The question was which of 9 crystals of space group Imm2 would reach a mean nearest-neighbour distance of 2.5637 Å, to within 0.0300 Å. To answer it, the mean nearest-neighbour distance was calculated for one candidate after another with PET-OMat-S, using UPET.

The mean atomic mass of each candidate was already known and is listed in the following table.

```
candidate   mean atomic mass (u)
CsRbB2C14                   22.7
FeCoTe2                     92.5
NaLiAu2Ge2                  94.9
Hg3Pb2SeS4                 122.3
TiNbCrN3                    39.1
Cd2ReC2                     87.0
Al2GaAs3                    58.1
Na2Bi2SeS3                  79.9
VZnNi                       58.3
```

The choice was guided by earlier results for crystals of space group Imm2, in which a higher mean atomic mass was mostly found together with a larger mean nearest-neighbour distance.

1. The search began with NaLiAu2Ge2. Its mean nearest-neighbour distance came out as 2.7103 Å.
2. To bring the value down, a candidate with a lower mean atomic mass was needed. The choice was Na2Bi2SeS3, at 79.9 u, and its result was 2.8357 Å.
3. With Na2Bi2SeS3, the value moved away from the target instead of toward it. This showed that the mean atomic mass alone did not decide the result, and the search was continued. Because the result was too high, the search turned to a lower mean atomic mass. Al2GaAs3, with a mean atomic mass of 58.1 u, gave 2.4834 Å.
4. The last two results, joined by a straight line, pointed to a mean atomic mass of about 63.1 u. The next candidate was therefore VZnNi, with 58.3 u, and it gave 2.5522 Å.

This identified the crystal that had been sought, so no more candidates were checked.